This example asks at which thickness of a film with (100) faces the band gap of ZnGeN2 (Pna2_1) equals 0.958 eV, to within 0.010 eV. We answer it by calculations in CP2K with PBE. Calculations are available only at the following settings: 5.5, 8.3, 11 and 13.8 Å.

The first run, at 5.5 Å, gives 1.466 eV. Since the first run already sat at one end of the range of settings and its value was too high, the remaining candidates all lie on one side of it. Of these, 8.3 Å comes next, and it gives 1.063 eV. The last step went the right way but not far enough, so the next run is at 13.8 Å, further on. It gives 0.965 eV. That is close enough to 0.958 eV, and the search stops after three runs.